## Which of the films with (11-20) faces has the wanted ionisation energy

Calculations with r2SCAN+rVV10 in VASP are used to find which of 14 films with (11-20) faces reaches an ionisation energy of 5.14 eV, within 0.05 eV. We go through the candidates one by one. A different method, PBE, was used to relax the structures first.

For every candidate, the band gap is already known from earlier calculations. Here they are.

| candidate | crystal structure | film | band gap (eV) |
|---|---|---|---|
| MgZnO2(11-20) | P3m1 | 9.9 Å | 2.47 |
| AlGaAsN(11-20) | R3m | 7.1 Å | 1.06 |
| Ca3Se2S(11-20) | P-6m2 | 10.2 Å | 2.53 |
| Zr2Rh2BiSb(11-20) | R3m | 9.0 Å | 0.29 |
| GeSnTeSe(11-20) | R3m | 19.1 Å | 0.62 |
| Ga5Sb3As2(11-20) | R3m | 8.5 Å | 0.94 |
| Ge3Sn(11-20) | R3m | 4.2 Å, H-capped | 1.82 |
| MgZnTe2(11-20) | P3m1 | 11.2 Å | 2.54 |
| GaAlN2(11-20) | – | 8 Å, Ga at the surface | 2.43 |
| BaCO3(11-20) | R3m | 10.8 Å | 4.54 |
| Pb2SeS(11-20) | R-3m | 8.6 Å | 1.52 |
| InSb(11-20) | wurtzite | 11.7 Å | 0.93 |
| Zn4TeSe2S(11-20) | P3m1 | 4.1 Å | 3.19 |
| AlGa2N3(11-20) | P3m1 | 6.4 Å | 2.11 |

Among films with (11-20) faces, a larger band gap has mostly gone with a higher ionisation energy in earlier results. This helps us decide which candidate to try.

1. We begin with GaAlN2(11-20). Its ionisation energy comes out as 5.96 eV.
2. The value is above the target. We therefore choose InSb(11-20), which has a smaller band gap of 0.93 eV, and obtain 4.92 eV.
3. Drawing a straight line through the last two results, we expect the target near a band gap of 1.25 eV. The closest remaining candidate is AlGaAsN(11-20) at 1.06 eV, and it gives 5.09 eV.

This crystal meets the target of 5.14 eV. The search took three runs.